# Matching a wanted Young's modulus among crystals that contain silicon

Among 8 crystals that contain silicon, we look for one with a Young's modulus of 99.4 GPa, within 8.0 GPa. The Young's modulus is calculated with PET-OMat-S in UPET for one candidate after another. For each candidate, the table lists the formation energy from earlier calculations.

| candidate | structure | formation energy (eV/atom) |
|---|---|---|
| Ni5Ir3Si6Ge2 | Pm | −0.4820 |
| CoRuSiGe | Pm | −0.3397 |
| Nb2SiN3 | P-3m1 | −0.6808 |
| Si2GeSn5 | Cm | 0.1109 |
| TiCo6Si3Pb3 | P3m1 | 0.0633 |
| Zr7HfSi8 | C2 | −0.9244 |
| ZrTa2Si6 | C222 | −0.4758 |
| Co5Ni3SiGe3 | P3m1 | −0.2217 |

A useful guide comes from earlier results for crystals that contain silicon. Those with a higher formation energy mostly have a lower Young's modulus, so we pick candidates with this in mind.

Starting with Nb2SiN3, we obtain 384.5 GPa. The result is above the target. We therefore try Si2GeSn5, with a higher formation energy of 0.1109 eV/atom, and obtain 68.7 GPa. A linear estimate from the last two results points to a formation energy of about 0.0339 eV/atom. Of those left, TiCo6Si3Pb3 is nearest at 0.0633 eV/atom. It gives 104.5 GPa. The search is finished, since this crystal comes close enough to 99.4 GPa. It took three runs.